This part of the data set asks which of 10 crystals that contain silver has a Fermi velocity of 2.230 ×10⁵ m/s, within 0.300 ×10⁵ m/s. The Fermi velocity is calculated for one candidate at a time with PBE in VASP 6.6.1. Listed below is the volume per atom for each candidate, known from calculations carried out earlier.

```
candidate  structure  volume per atom (Å³)
TiAlAgRu       I-4m2                  15.4
Ga2Ag           R-3m                  18.3
Li2AgSn        F-43m                  17.9
NiAg          P4/mmm                  14.2
InAgRe2       P4/mmm                  16.9
CuAgO2          C2/m                  13.1
TlCdAg2         Pmm2                  21.4
InCuAgPt        Pmmm                  16.6
InAgAuSn        P3m1                  23.5
AlAgPtRu       F-43m                  15.2
```

Earlier results for crystals that contain silver show that those with a larger volume per atom mostly have a higher Fermi velocity. This guides the choice of candidates.

The search starts with InAgRe2, whose Fermi velocity turns out to be 3.995 ×10⁵ m/s.

Too high, so the next choice is TiAlAgRu, whose volume per atom is smaller (15.4 Å³). The result is 3.325 ×10⁵ m/s.

That is above the target. The next candidate therefore has a smaller volume per atom: AlAgPtRu, at 15.2 Å³, which gives 3.310 ×10⁵ m/s.

The last result is too high, so a crystal with a smaller volume per atom is next: NiAg, whose volume per atom is 14.2 Å³. It gives 2.647 ×10⁵ m/s.

By a linear estimate from the last two results, the target corresponds to a volume per atom near 13.6 Å³. The closest remaining candidate is CuAgO2 (13.1 Å³), which yields 2.029 ×10⁵ m/s.

The search stops here, since this crystal is the one that was looked for.